**Candidates among chlorine vacancies for a specified defect formation energy**

Question: which of 14 chlorine vacancies reaches a defect formation energy of 2.9 eV, within 0.1 eV? I compute candidates one by one using PBEsol in Quantum ESPRESSO.

The table below lists the maximum shift of a host atom of every candidate, taken from earlier calculations.

```
candidate  crystal structure                                                                  defect  max. shift of a host atom (Å)
Ba2CuClO2               R-3m                                            Cl vacancy, cell of 23 atoms                            0.0
PbHCl               P6_3/mmc                                            Cl vacancy, cell of 23 atoms                            0.2
BaCl2                   Pnma                             Cl vacancy (12-fold site), cell of 23 atoms                            0.1
Li3ClO                 Pm-3m                                            Cl vacancy, cell of 39 atoms                            0.0
K2BrCl                P4/mmm                                            Cl vacancy, cell of 31 atoms                            0.1
PbCl2               fluorite                                            Cl vacancy, cell of 23 atoms                            0.1
Y2PCl3                P4/mmm                              Cl vacancy (4-fold site), cell of 23 atoms                            0.1
CsAuCl3               I4/mmm                              Cl vacancy (site 1 of 2), cell of 29 atoms                            0.5
Cs2SbCl6            I4_1/amd                              Cl vacancy (site 3 of 4), cell of 35 atoms                            0.3
Sr3AsCl3               Pm-3m                                            Cl vacancy, cell of 27 atoms                            0.0
CaCl2               fluorite                                            Cl vacancy, cell of 23 atoms                            0.1
NaMnCl3                  R-3                                            Cl vacancy, cell of 29 atoms                            0.5
SrCl2               fluorite                                            Cl vacancy, cell of 23 atoms                            0.0
K2PdCl4               P4/mmm  Cl vacancy, +0.75% biaxial strain in the (001) plane, cell of 27 atoms                            0.2
```

Guide for the choice: in earlier results for chlorine vacancies, crystals with a larger maximum shift of a host atom have mostly had a lower defect formation energy.

1. My first run is for the Cl vacancy in K2BrCl. The defect formation energy is 4.4 eV.
2. Too high. I pick the Cl vacancy in Cs2SbCl6, with a larger maximum shift of a host atom of 0.3 Å, and get 1.0 eV.
3. Below the target, so the next candidate should have a smaller maximum shift of a host atom. The Cl vacancy in PbHCl, at 0.2 Å, gives 2.9 eV.

That puts it within the tolerance of the target, so this is the crystal sought, found after three runs.